### Searching crystals that contain hafnium for a target volume per atom

This search covers 13 crystals that contain hafnium. The goal is a volume per atom of 11.533 Å³, within 0.500 Å³. Each candidate is calculated in turn with PBEsol in GPAW 26.7.0.

The table below gives the known mean atomic mass of every candidate.

<table>
<tr><th>candidate</th><th>mean atomic mass (u)</th></tr>
<tr><td>Ca3HfAs2C (P-6m2)</td><td>65.80</td></tr>
<tr><td>HfTaSi2 (Pmmn)</td><td>103.90</td></tr>
<tr><td>CaHf2PbO6 (P4/mmm)</td><td>70.03</td></tr>
<tr><td>Hf3TiMo8 (P-4m2)</td><td>112.58</td></tr>
<tr><td>ZrHfNb2N4 (P3m1)</td><td>63.94</td></tr>
<tr><td>SrHfRu6Si4 (P6/mmm)</td><td>82.07</td></tr>
<tr><td>HfNbC2 (R-3m)</td><td>73.85</td></tr>
<tr><td>Hf2Ge (I4/mcm)</td><td>143.20</td></tr>
<tr><td>Hf4GeSn3 (P-43m)</td><td>142.84</td></tr>
<tr><td>Zr2HfN3 (P-6m2)</td><td>67.16</td></tr>
<tr><td>HfTiC (R3m)</td><td>79.46</td></tr>
<tr><td>HfSi5N8 (I-4)</td><td>30.78</td></tr>
<tr><td>HfMoN2 (Pmmn)</td><td>75.61</td></tr>
</table>

Earlier results for crystals that contain hafnium show a trend. Those with a higher mean atomic mass mostly have a larger volume per atom. This trend guides the choice of candidates. The first crystal tried is ZrHfNb2N4, with a volume per atom of 10.953 Å³. The last result is too low. A higher mean atomic mass should help, so Zr2HfN3 (67.16 u) is calculated. It gives 11.632 Å³. This crystal reaches 11.533 Å³ within the tolerance. The search stops here.